The Fermi velocity of InPd (CsCl type) should reach 10.8 ×10⁵ m/s, within 0.1 ×10⁵ m/s. The pressure needed for this is found by PBE calculations in Elk. Structural relaxation preceded these calculations and was done with PBEsol. Only the settings 0, 2.5, 5, 7.5 and 10 GPa are accessible to the calculations.

Starting at 10 GPa, the result is 11.4 ×10⁵ m/s. With the value of the first run too high at the extreme setting, the search can proceed in one direction only. It continues with 5 GPa, giving 11.1 ×10⁵ m/s.

A straight line through the two latest results meets the target near 0.0 GPa, so 0 GPa is run next. It gives 10.5 ×10⁵ m/s. A straight line through the last two runs reaches the target at about 2.5 GPa. The nearest available setting, 2.5 GPa, gives 10.8 ×10⁵ m/s. The result meets the target of 10.8 ×10⁵ m/s within tolerance, so the search stops here, after four runs.

The runs described above are collected below in the order performed.

| pressure (GPa) | mean Fermi velocity (×10⁵ m/s) |
|---|---|
| 10 | 11.4 |
| 5 | 11.1 |
| 0 | 10.5 |
| 2.5 | 10.8 |